To find the pressure at which the lattice parameter c of Sr2ZrNbO6 (P4/mmm) comes to 8.220 Å within 0.006 Å, we ran SevenNet-0 calculations in SevenNet. Calculations could be set up at 0, 2, 4 and 8 GPa and at no other settings.

At 0 GPa, the first calculation gave 8.287 Å.

Because pressure usually shortens the lattice parameters and the last result was too high, the next setting followed directly: 4 GPa. Its run gave 8.222 Å. The value was within the tolerance, so we stopped after two runs.